At which pressure does the lattice parameter c of Cs2O (R-3m) come to 20.7188 Å, within a tolerance of 0.1000 Å? This is established through calculations with PBEsol using Quantum ESPRESSO. Calculations can be performed only at the following settings: 0, 2, 4 and 6 GPa.

A first calculation is carried out at 2 GPa and returns 18.7852 Å.

It is known that pressure usually shortens the lattice parameters. As the value at this stage is too low, the search proceeds to 0 GPa, which gives 20.7166 Å. This value lies within the tolerance, and the search concludes.